Exercise: finding a wanted formation energy among crystals of four elements

Exercise: search 15 crystals of four elements for a formation energy of -0.41 eV/atom. The tolerance is 0.10 eV/atom. We calculate one candidate at a time with MACE-MPA-0 in MACE. We already know the mean nearest-neighbour distance for every candidate from earlier calculations. They are collected in the following table.

\begin{tabular}{lrr}
\hline
candidate & structure & mean nearest-neighbour distance (Å) \\
\hline
YAlBi2O6 & P4/mmm & 2.114 \\
NiRuSiGe & P1 & 2.392 \\
LiGaIr4O8 & F-43m & 2.001 \\
KLaRu2O6 & Imm2 & 2.097 \\
LaTiAl2O6 & I-42m & 1.980 \\
Zn3GaAu3Sb & R3m & 2.677 \\
Mg3Zn2HgO6 & Cm & 2.011 \\
KLaTi2O6 & Pmm2 & 2.077 \\
CuAgGeO3 & Pmm2 & 1.921 \\
SnPb3Te3S & P4/mmm & 3.106 \\
La3Eu3Ga2O10 & Fmm2 & 2.135 \\
YFeNi3Cu & P-6m2 & 2.511 \\
LaLuGa2O6 & P4/mmm & 2.083 \\
TiSi2GeO8 & P3m1 & 1.673 \\
CsLi6BiO6 & R-3m & 2.114 \\
\hline
\end{tabular}

For crystals of four elements, earlier results link the mean nearest-neighbour distance to the formation energy. A larger mean nearest-neighbour distance mostly comes with a higher formation energy. The search follows this trend. Step 1: calculate CsLi6BiO6. The result is -1.77 eV/atom. Too low. Next comes YFeNi3Cu, with a larger mean nearest-neighbour distance of 2.511 Å. It yields -0.23 eV/atom. From the last two points, a straight line predicts a mean nearest-neighbour distance of roughly 2.465 Å. The nearest remaining crystal is NiRuSiGe, with 2.392 Å. It yields -0.41 eV/atom. The tolerance is met. We have found the crystal after three runs.